The target is a formation energy of -3.05 eV/atom, within 0.10 eV/atom, and the candidates are 13 crystals that contain hafnium. Calculations with r2SCAN in VASP are run for one candidate after another. Previous calculations have determined the mean nearest-neighbour distance of each candidate. These values are collected in the table below.

```
candidate   structure  mean nearest-neighbour distance (Å)
ZrHf2TiSi4       Pmm2                                 2.65
ZrHfGe2O8          Cm                                 1.84
Zr5Hf3N8         P3m1                                 2.27
HfTiSi2O8        Immm                                 1.83
HfSiGe2O8        Immm                                 1.85
Sr2ZrHfO6      P4/mmm                                 2.23
Hf2AlCu          P3m1                                 2.74
Hf5NbC6          C2/m                                 2.29
SrHfTi2O6      P4/mmm                                 2.06
ZrHfNb2Si4       Pmm2                                 2.63
Hf2NbVO8         Cmm2                                 2.01
ZrHf2Pb3O9       Cmmm                                 2.19
HfTaNbN3         P3m1                                 2.21
```

Among crystals that contain hafnium, a larger mean nearest-neighbour distance has mostly gone with a higher formation energy in earlier results. This trend guides the choice of candidates.

The first candidate is ZrHf2TiSi4, with a calculated formation energy of -0.49 eV/atom. The last result exceeds the target, so Hf2NbVO8 is calculated next, with a smaller mean nearest-neighbour distance of 2.01 Å. It gives -3.35 eV/atom. By a straight line through the two latest results, the target lies near a mean nearest-neighbour distance of 2.08 Å. So next is SrHfTi2O6, at 2.06 Å: -3.00 eV/atom. The search is complete after three runs, because this crystal matches the target within the tolerance.